Among 16 crystals that contain arsenic, a crystal with a density of 4.870 g/cm³, within 0.200 g/cm³, is sought. Candidates are calculated one after the other with MACE-MPA-0 in MACE 0.3.16. For all candidates, the mean atomic mass is known in advance. The values are given in the following table.

```
candidate      structure  mean atomic mass (u)
BaBiAsO6            P312                  57.5
Al8In2Sb4AsP5         Cm                  58.1
GaInAs2           Pmc2_1                  83.6
BaCaPd4As4        I4/mmm                  90.3
Ag3AsO3              R3c                  63.8
NaSrAs             P-62m                  61.8
Al5Sb2As2P            C2                  55.9
TaPbAsO6            P312                  62.1
Ga7As3P4             R3m                  59.8
TaAsO4              Cmmm                  53.3
Ca2Si2AsP2Br3         Cm                  51.3
AlGa3SbAs3          P3m1                  72.8
MgSiAs2             R-3m                  50.6
Al4As3P              R3m                  45.5
GaIn4As3P2           R3m                  81.6
Al5As4P              R3m                  46.6
```

Earlier results for crystals that contain arsenic show that those with a higher mean atomic mass mostly have a higher density. This trend is used to guide the choice of candidates. A first calculation was made for Al4As3P, giving 3.331 g/cm³. Since the result was too low, Al8In2Sb4AsP5 was chosen next for its higher mean atomic mass of 58.1 u. A value of 3.834 g/cm³ was obtained. The linear estimate based on the last two results is a mean atomic mass of about 84.1 u. Since GaInAs2, with 83.6 u, comes nearest among the remaining candidates, it was chosen, and 5.183 g/cm³ was found. A straight line through the last two results puts the target at a mean atomic mass of about 77.7 u. Of the remaining candidates, GaIn4As3P2 comes nearest (81.6 u), and it gave 4.946 g/cm³. Since this crystal meets the target, it is taken as the result of the search, which required four runs.